## Finding the biaxial strain in the (10-10) plane that gives FeNiPdPt (R3m) the wanted strain normal to the plane

Using EAM in LAMMPS 22 Jul 2025, I search for the biaxial strain in the (10-10) plane at which the strain normal to the plane of FeNiPdPt (R3m) equals 0.964 %, within 0.200 %. For this question, I am limited to -2, -1, +1 and +2 %.

A run at +1 % comes first, and it yields -1.060 %.

My result is too low at this point. Since a crystal that is stretched in a plane usually gets thinner across it, the next setting should be -2 %. It gives 2.224 %.

The linear estimate from the last two runs puts the target at about -0.8 %. The nearest setting I can use is -1 %, and there I get 1.089 %.

The result is close enough to the target, so I end the search after three runs.